Searching crystals of three elements for a target elastic constant C33

I look among 14 crystals of three elements for one with an elastic constant C33 of 66.00 GPa within 10.00 GPa, calculating each candidate in turn with MACE-MPA-0 in MACE 0.3.16. For each candidate, the mean nearest-neighbour distance is available from earlier calculations:

```
candidate,structure,mean nearest-neighbour distance (Å)
CoRuSi4,P4/mmm,2.3539
Al2Ni2Cu,P3m1,2.4050
Ga6As5P,P3m1,2.4593
TiAl3Ir2,P-3m1,2.6275
ZnNiSe2,R-3m,2.5534
Y2ZnO4,R3m,2.1236
SrSi2Sn2,P-3m1,2.8201
SrAlSn,P6_3/mmc,2.9469
BaZrTe3,P6_3/mmc,3.1110
Zr2VN3,I4/mmm,2.1757
Ga2GeS,I-42d,2.4391
TiTa3O8,P4/mmm,2.1202
Ge3Sn3P8,R-3m,2.4741
CoIr2Si6,P-3m1,2.3831
```

Among crystals of three elements, those with a larger mean nearest-neighbour distance have mostly shown a lower elastic constant C33 in earlier results. I relied on this when selecting candidates. For TiAl3Ir2, the first candidate, I get 265.75 GPa. That is too high, so I take a crystal with a larger mean nearest-neighbour distance next: BaZrTe3, with 3.1110 Å. It gives 54.49 GPa. The result is too low. I move to a smaller mean nearest-neighbour distance and try SrAlSn (2.9469 Å), which gives 49.94 GPa. The result for SrAlSn moved away from the target, against the rule of thumb, so the mean nearest-neighbour distance is not all that counts. I continue the search. Since the value is below the target, I choose SrSi2Sn2, whose mean nearest-neighbour distance is smaller at 2.8201 Å. Its result is 56.43 GPa. With this result, the search is complete. This is the crystal I was after.